We look for the share of As replaced by P that gives Hg2GeSnAs4 (I-4) a volume per atom of 25.4 Å³, within 0.2 Å³. Each run is an r2SCAN calculation in VASP. Runs were possible at a fixed set of settings only. These were 0, 25, 50, 75 and 100 %.

The first run is at 0 %. It gives 27.0 Å³. A value that is too high at an end of the range leaves just one direction to go. So the search moves to 25 %. This run gives 26.2 Å³. Fitting a straight line to the last two runs gives about 50 %. So the next run is at 50 %. It gives 25.4 Å³. The target is reached, and the search ends after three runs.